To find which of 8 films that contain phosphorus had a minimum direct gap of 1.8 eV (tolerance 0.1 eV), I calculated the minimum direct gap candidate by candidate using GPAW with PBE. The table below lists the mean nearest-neighbour distance of each candidate, taken from earlier calculations.

| candidate | crystal structure | film | mean nearest-neighbour distance (Å) |
|---|---|---|---|
| In3As2P(11-20) | P3m1 | 4.3 Å | 2.5701 |
| Al2In3As4P(010) | Cm | 8.4 Å | 2.4882 |
| Al3PN2(110) | Cmc2_1 | 5.0 Å | 1.9377 |
| Al2AsP(11-20) | P3m1 | 15.7 Å | 2.3930 |
| InP(11-20) | wurtzite | 6.3 Å | 2.5475 |
| YInP2(11-20) | R-3m | 8.0 Å | 2.6187 |
| BaCd2P2(11-20) | P-3m1 | 4.5 Å | 2.6934 |
| ZnP2O6(001) | C2/c | 4.7 Å | 1.5764 |

In earlier results for films that contain phosphorus, the minimum direct gap was mostly smaller when the mean nearest-neighbour distance was larger, which I used to pick the next candidate.

The search began with Al3PN2(110), for which I got 2.0 eV. The result was above the target, so the next candidate needed a larger mean nearest-neighbour distance. I chose Al2AsP(11-20) (2.3930 Å), which gave 1.7 eV. The result was within the tolerance, so the search among the crystals ended here after two runs.